Among 9 crystals of three elements, one with a density of 2.7 g/cm³, within 0.1 g/cm³, is sought. Candidates are calculated one at a time with PBE in VASP.

Already available for each candidate is its mean atomic mass, as follows.

| candidate | mean atomic mass (u) |
|---|---|
| LaTiH3 (Amm2) | 38 |
| TaSi2Ge3 (P6/mmm) | 76 |
| Nb2Te2S (Cmmm) | 95 |
| ZnBe2Se3 (P6mm) | 53 |
| GeB2C3 (Pmmm) | 22 |
| V3AlN4 (Pm-3m) | 29 |
| SrScH6 (Pm) | 17 |
| NaSi2P3 (P-3m1) | 29 |
| ZnMoP (P6_3/mmc) | 64 |

Earlier results for crystals of three elements show that those with a higher mean atomic mass mostly have a higher density, and this guides the choice.

Nb2Te2S comes first. Its density is 5.2 g/cm³. Too high, so the search moves to a lower mean atomic mass. ZnBe2Se3, at 53 u, gives 4.0 g/cm³. The result is too high. Next is NaSi2P3, whose mean atomic mass is lower at 29 u, and it gives 2.7 g/cm³. Its result matches the target of 2.7 g/cm³ within the tolerance, and the search stops after three runs.